**Tuning the mean nearest-neighbour distance of Al4AsP3 (Amm2) by biaxial strain in the (001) plane**

The biaxial strain in the (001) plane required for Al4AsP3 (Amm2) to have a mean nearest-neighbour distance of 2.412 Å, within a tolerance of 0.001 Å, is found through a series of PBE calculations in VASP. Runs can be carried out at -1, 0, +1 and +2 %, and at no other setting.

The first run, at 0 %, gives 2.395 Å. Physical reasoning fixes the next step. The present value is too low, and stretching a crystal usually moves its atoms apart, so the search continues with +2 %, giving 2.411 Å. This satisfies the tolerance, which concludes the search.